Among 13 crystals that contain indium, we search for one whose volume per atom is 13.63 Å³ within 0.80 Å³. The candidates are calculated one by one with PBE+D3(BJ), using Quantum ESPRESSO. The mean atomic mass is known beforehand for all candidates and is given in the following table.

```
candidate      structure  mean atomic mass (u)
InSe         zinc blende                 96.90
InN              WC type                 64.41
InBiSb6Te12           Pm                129.28
In4I3Cl             P3m1                109.43
In2SeS              P3m1                 85.17
InPN2               P3m1                 43.45
AlGa2In3Se6           Cm                 82.06
In4SeS3             P3m1                 79.30
InSbS3               R3m                 66.55
InBi3Se3S3           R3m                107.49
MgIn3             P4/mmm                 92.19
InSe           NiAs type                 96.90
In2B4AsN5           P3m1                 34.82
```

For crystals that contain indium, earlier calculations show that the volume per atom is mostly larger where the mean atomic mass is higher. We made use of this trend when choosing candidates.

For In4I3Cl, the first candidate, the calculated volume per atom is 36.94 Å³.

Too high, so we move to a lower mean atomic mass. The candidate In2B4AsN5 has 34.82 u and gives 11.51 Å³.

The next candidate is chosen with a straight line through the last two results, which meets the target at a mean atomic mass of about 41.04 u. This is closest to InPN2 (43.45 u), which gives 13.92 Å³.

Since this crystal meets the target, we stop here.